Search among crystals that contain hafnium for a specified mean nearest-neighbour distance

A mean nearest-neighbour distance of 1.779 Å, to within 0.030 Å, is sought among 14 crystals that contain hafnium. One candidate at a time is calculated with PET-MAD-S 1.6+D3(BJ) in UPET. For each candidate, the mean atomic mass is available in advance, as shown below.

| candidate | structure | mean atomic mass (u) |
|---|---|---|
| HfS3 | P2_1/m | 68.7 |
| SrHfO3 | Cmcm | 62.8 |
| Hf3Se2S4 | P3m1 | 91.3 |
| ZrHfGe2O8 | Pmm2 | 45.2 |
| Hf3TiSe4S4 | P3m1 | 85.6 |
| Zr3HfO8 | Cmmm | 48.3 |
| Hf3Ge3N8 | C2 | 61.8 |
| Hf2Si3GeN8 | Pm | 44.7 |
| ZrHfO4 | P-4m2 | 55.6 |
| HfPI | P3m1 | 112.1 |
| HfS2 | Pa-3 | 80.9 |
| Hf4TiSe10 | C2/m | 103.4 |
| HfS2 | P2_1/m | 80.9 |
| HfPbN2 | P3m1 | 103.4 |

Earlier results for crystals that contain hafnium show that a higher mean atomic mass mostly goes with a larger mean nearest-neighbour distance. This is used to guide the choice of candidates.

1. Starting with SrHfO3, the result is 2.175 Å.
2. As the value lies above the target, ZrHfGe2O8 is selected, having a lower mean atomic mass of 45.2 u. It gives 1.930 Å.
3. The value exceeds the target. Next, Hf2Si3GeN8 is chosen for its lower mean atomic mass (44.7 u), and 1.790 Å is obtained.

The target, 1.779 Å, is met by this crystal, which is therefore the one sought.